The aim was to find the strain along [11-20] under uniaxial stress at which the volume per atom of HfTiCN (R-3m) reached 10.887 Å³, within 0.010 Å³. Calculations with PBEsol in the unnamed code were used to answer this. The workflow allowed runs at -2, -1, 0, +1 and +2 % and at no other settings.

The search began at 0 %, which gave 10.757 Å³. Because stretching a crystal usually gives it more volume, a result that was too low indicated which side to search next. The workflow ran +2 % and obtained 10.880 Å³. This was within the tolerance of the target, and the search ended after two runs.